Goal for TaNi2 (I4/mmm): find the pressure at which its lattice parameter a reaches 3.1435 Å, within 0.0020 Å. We calculate this with PBE in Quantum ESPRESSO 7.5. The available settings are limited to 0, 3, 6 and 9 GPa, and the answer must be sought among these.

Run 1 at 0 GPa gives 3.1729 Å. The value so far is too high. Since pressure usually shortens the lattice parameters, the next run uses 6 GPa, which gives 3.1435 Å. This falls within the tolerance of the target, and the search ends after two runs.